For Al3GaSbAs3 (Cm), the band gap should reach 1.34 eV, give or take 0.01 eV. The setting varied is the shear strain between [001] and [010], and each run uses HSE06@PBE in GPAW. The crystal structures were relaxed with LDA before these calculations. Runs are available only at the following settings: 0, +1.5, +3 and +4.5 %.

The first calculation is done at 0 % and comes out at 1.52 eV. Since the first value, taken at one end of the available settings, was too high, the remaining candidates all lie on a single side. Next comes +3 %, and it gives 1.45 eV.

That moved in the right direction, though not far enough. The next run, at +4.5 %, gives 1.34 eV. That is within the tolerance, so the search ends here.

The following table gathers every run described so far, listed in the order they were done.

| strain (%) | band gap (eV) |
|---|---|
| 0 | 1.52 |
| 3 | 1.45 |
| 4.5 | 1.34 |